**Which share of Zn replaced by Mg gives Zn3HgTe2S2 (Cm) the lattice parameter c we want**

Using MACE-MPA-0+D3(BJ) in MACE, we look for the share of Zn replaced by Mg at which Zn3HgTe2S2 (Cm) reaches a lattice parameter c of 7.5573 Å, allowing 0.0100 Å either way. Only a fixed set of settings is available for runs, namely 0, 16.7, 66.7, 83.3 and 100 %.

The first result, at 100 %, is 7.6427 Å. With the first run at one end of the range and its value too high, the remaining choices all lie on one side. Running 66.7 % gives 7.5621 Å. This is close enough to the target of 7.5573 Å, which ends the search after two runs.